In this example, runs with PBE0@PBE in GPAW are made at different settings of thickness of a film with (110) faces until the electron affinity of K2PtCl6 (Fm-3m) lies within 0.03 eV of 4.54 eV. Structural relaxation preceded the calculations and was done with PBEsol. Calculations are available only at the following settings: 3.4, 6.9, 10.3 and 13.7 Å.

The first run, at 6.9 Å, gives 4.22 eV.

The value is too low. To learn which way it moves, a second run is made at 10.3 Å, and the result is 4.46 eV.

The value moved toward the target without reaching it, so we continue to 13.7 Å. The result is 4.54 eV.

This meets the target of 4.54 eV within the tolerance. The search is complete.